## Al2Ga2AsP3 (Amm2): density controlled by strain along [010] under uniaxial stress

The target is a density of 3.561 g/cm³ for Al2Ga2AsP3 (Amm2), to within 0.004 g/cm³. The setting varied is strain along [010] under uniaxial stress, and each run uses PBEsol+D3 in GPAW. Calculations are available only at the following settings: -2.4, -1.2, 0, +1.2 and +2.4 %.

Starting at 0 % yields 3.599 g/cm³. So far the result is too high, and stretching a crystal usually lowers its density. The search therefore moves to +2.4 %, which gives 3.561 g/cm³. Here the result is close enough to 3.561 g/cm³ to fall within the tolerance, which ends the search.